For Si (diamond), the Young's modulus depends on share of Si replaced by Ge. The aim is a value of 98.76 GPa, within 2.00 GPa. The calculations are done with PET-OMat-S in UPET. The settings at which a calculation may be performed are restricted to 0, 25, 62.5, 75 and 100 %.

The search begins at 75 %. There the value is 115.70 GPa. This is too high. One run does not show which way to go. So the second run is at 100 %. It gives 100.12 GPa. This result is within the tolerance. In total the search used two runs.